# The density of crystals that contain sulfur and the search for a prescribed value

The aim is to identify, among 15 crystals that contain sulfur, one with a density of 8.58 g/cm³ within 0.10 g/cm³. The candidates are calculated one after the other with PBE+D3(BJ) in the unnamed code. The following table gives the mean atomic mass of the candidates, which is available before any calculation is made.

| candidate | structure | mean atomic mass (u) |
|---|---|---|
| AlIn7Te2Se3S3 | P3m1 | 88.7 |
| PtWS4 | P2/m | 84.5 |
| HfTeS | P3m1 | 112.7 |
| Ti2W2Te3S5 | Cm | 83.9 |
| TiWSeS3 | P3m1 | 67.8 |
| W3MoSe6S2 | P3m1 | 98.8 |
| Mo2Se3S | P-3m1 | 76.8 |
| TaMoSe2S2 | P3m1 | 83.2 |
| MoSO | P4/nmm | 48.0 |
| Ga3InTeS3 | P3m1 | 68.5 |
| VS2 | Imma | 38.4 |
| GaHgS2 | P-6m2 | 83.6 |
| Mo4TeSe4S3 | P3m1 | 77.0 |
| NbWS4 | Cm | 67.5 |
| Hf2TiWSe3S5 | Pm | 82.2 |

The selection makes use of the observation, from earlier results for crystals that contain sulfur, that a higher mean atomic mass is mostly accompanied by a higher density. For the first candidate, TaMoSe2S2, the calculation gives 7.16 g/cm³. The value is too low. The next candidate is therefore W3MoSe6S2, whose mean atomic mass is higher, at 98.8 u, and for which 8.56 g/cm³ is obtained. This crystal is therefore the one that was sought, and the search ends.